# Which of the crystals that contain aluminium has the wanted shear modulus

Calculations with SevenNet-l3i5 in SevenNet, one candidate at a time, should find which of 11 crystals that contain aluminium has a shear modulus of 49.5 GPa within 3.0 GPa. Earlier calculations give the volume per atom of each candidate, as the following table lists.

```json
[
  {"candidate": "Al3NiPtIr", "structure": "P4mm", "volume per atom (Å³)": 13.637},
  {"candidate": "TiNbAl4", "structure": "Amm2", "volume per atom (Å³)": 16.123},
  {"candidate": "Al4P3N", "structure": "P-43m", "volume per atom (Å³)": 17.707},
  {"candidate": "AlMo3", "structure": "Immm", "volume per atom (Å³)": 15.611},
  {"candidate": "Li2Al3AgO6", "structure": "C2/m", "volume per atom (Å³)": 9.505},
  {"candidate": "Mg2Al3InO8", "structure": "R-3m", "volume per atom (Å³)": 10.620},
  {"candidate": "AlGaAg2O4", "structure": "P-3m1", "volume per atom (Å³)": 11.956},
  {"candidate": "Al2CdGeO6", "structure": "R3", "volume per atom (Å³)": 10.017},
  {"candidate": "Sc2AlGa3N6", "structure": "C2/m", "volume per atom (Å³)": 10.208},
  {"candidate": "Al3InSb2AsP", "structure": "Cm", "volume per atom (Å³)": 27.529},
  {"candidate": "Al5In2Sb7", "structure": "I-4m2", "volume per atom (Å³)": 31.969}
]
```

To choose among the candidates, the search uses what earlier results show for crystals that contain aluminium, namely that a larger volume per atom mostly comes with a lower shear modulus. Starting with Mg2Al3InO8, we find a shear modulus of 81.6 GPa. Since the value is too high, we choose Al4P3N, with a larger volume per atom of 17.707 Å³. The calculation gives 35.9 GPa. The last two points, on a straight line, place the target near a volume per atom of 15.598 Å³. We choose AlMo3, whose volume per atom of 15.611 Å³ comes closest, and obtain 51.3 GPa. This value meets the target of 49.5 GPa, so the search has found its crystal.